For HfRh3Ir3As4 (Amm2), the biaxial strain in the (100) plane required for an in-plane stress of 1.414 GPa within 0.300 GPa is located by successive rev-vdW-DF2 runs in CP2K 2026.2. Calculations are available only at the following settings: -2, -1, +1 and +2 %.

The first setting, -2 %, yields -4.156 GPa. The current value is too low. Since more stretching needs more tensile stress, the next run uses +1 % and gives 1.494 GPa. The target of 1.414 GPa is thus reached within tolerance after two runs. Interpolating between the calculated points, 1.414 GPa is reached at about +0.96 %.